For AlGa2InO6 (R3), I determine with PBE0@PBE calculations in GPAW the strain along [1-100] under uniaxial stress at which the minimum direct gap comes to 4.774 eV within 0.010 eV. All structures were relaxed with PBE prior to the calculations reported here. Only the settings 0, +1, +2 and +3 % could be computed, so the answer has to be chosen from among them.

My first run, at +1 %, gives 4.810 eV.
This is too high, and a single run does not show which direction to take, so I run a second calculation at 0 %. It gives 4.862 eV.
Drawing a straight line through the two most recent results, I place the target at about +1.7 %. The calculation at +2 %, the closest setting available, yields 4.748 eV.
I could not find a setting that reaches 4.774 eV within the tolerance. The neighbouring settings +1 % and +2 % bracket the target, yet both miss it. I report +2 % as the closest, at 4.748 eV, and a straight line between the two results crosses the target at roughly +1.6 %.